This search goes through 11 crystals of two elements to find one with a refractive index of 2.723, within 0.030. The refractive index is calculated with r2SCAN+D3(BJ)-ATM in the unnamed code, one candidate at a time.

Since the band gap of each candidate was calculated earlier, we can list it right away:

| candidate | band gap (eV) |
|---|---|
| CdS (wurtzite) | 1.662 |
| BeTe (zinc blende) | 2.340 |
| ZnTe (zinc blende) | 1.861 |
| GeC (P6_3mc) | 2.442 |
| SiS2 (P3_221) | 2.789 |
| AlN (rock salt) | 5.599 |
| TiO2 (I4_1/amd) | 2.524 |
| AlP (zinc blende) | 1.909 |
| SiO2 (P3_221) | 6.666 |
| TiO2 (rutile) | 2.226 |
| SnO2 (P3_221) | 2.318 |

Among crystals of two elements, those with a larger band gap have mostly shown a lower refractive index in earlier results. That rule guides the choice here.

As a first try, TiO2 (I4_1/amd) gives 2.451.

This is too low, so a crystal with a smaller band gap is taken next: ZnTe, with 1.861 eV. It gives 2.798.

Next, we draw a straight line through the last two results. It meets the target near a band gap of 2.004 eV, so we take AlP, the closest remaining candidate at 1.909 eV, and get 2.705.

That value is close enough to the target of 2.723, and this crystal is the one the search was after. It took three runs.